### Adjusting biaxial strain in the (001) plane to reach a target in-plane stress in CdO (rock salt)

The task is to find the biaxial strain in the (001) plane that brings the in-plane stress of CdO (rock salt) to 1.71 GPa within 0.30 GPa. To this end, calculations were performed with PBEsol in VASP. Calculations can be carried out only at the following settings: -1.6, -0.8, +0.8 and +1.6 %.

The initial run was made at -1.6 % and produced -3.89 GPa. It is established that more stretching needs more tensile stress. Given that the value so far is too low, the next setting to examine is -0.8 %, and its result is -1.81 GPa. On a straight-line estimate through the last two results, the target lies at about +0.55 %. The next run was therefore made at +0.8 %, the nearest possible setting, and gave 1.60 GPa. The tolerance is met, and the search is accordingly closed.